Among 11 crystals of space group C2 that contain oxygen, which one has a maximum zone-centre phonon frequency without LO shift of 435 cm⁻¹ to within 20 cm⁻¹? We calculate the maximum zone-centre phonon frequency without LO shift with PBEsol in VASP, taking one candidate at a time.

The table below lists the mean nearest-neighbour distance of each candidate, as known from earlier calculations.

<table>
<tr><th>candidate</th><th>mean nearest-neighbour distance (Å)</th></tr>
<tr><td>ZrTi2O6</td><td>1.82</td></tr>
<tr><td>NaLiMn3O6</td><td>1.95</td></tr>
<tr><td>SiGeS2O2</td><td>1.86</td></tr>
<tr><td>Ti3GeO8</td><td>1.78</td></tr>
<tr><td>TiSn2O6</td><td>1.92</td></tr>
<tr><td>SiGe2SnO8</td><td>1.72</td></tr>
<tr><td>SiO2</td><td>1.62</td></tr>
<tr><td>HfTi2O6</td><td>1.82</td></tr>
<tr><td>Te8O</td><td>2.61</td></tr>
<tr><td>GeC3O8</td><td>1.41</td></tr>
<tr><td>ZnSi2SnO7</td><td>1.70</td></tr>
</table>

Earlier results for crystals of space group C2 that contain oxygen show that those with a larger mean nearest-neighbour distance mostly have a lower maximum zone-centre phonon frequency without LO shift. We use this to guide the choice among the candidates.

Our first calculation is for GeC3O8, and the result is 1205 cm⁻¹. This is too high, so the next candidate should have a larger mean nearest-neighbour distance. We take NaLiMn3O6, with a mean nearest-neighbour distance of 1.95 Å, and obtain 594 cm⁻¹. Too high. Following the rule of thumb, we move to a larger mean nearest-neighbour distance and calculate Te8O (2.61 Å), which gives 426 cm⁻¹. This crystal therefore meets the target of 435 cm⁻¹ within the tolerance, and the search ends after three runs.